At what pressure does MgZn3Se2S2 (P3m1) attain a band gap of 1.983 eV, to within 0.020 eV? Calculations with PBE+D3(BJ) in VASP are used to answer this. Within this study, a crystal can be evaluated at 0, 2, 4 and 8 GPa only.

The search begins at 0 GPa, where the result is 1.775 eV. The initial calculation was made at an extreme setting and produced a value below the target. This leaves only settings on one side, and the search proceeds to 2 GPa, for which the result is 1.889 eV. The last two results, joined by a straight line, point to about 3.6 GPa. Calculation at the nearest available setting, 4 GPa, returns 1.992 eV. The result lies within the tolerance, so the search is concluded.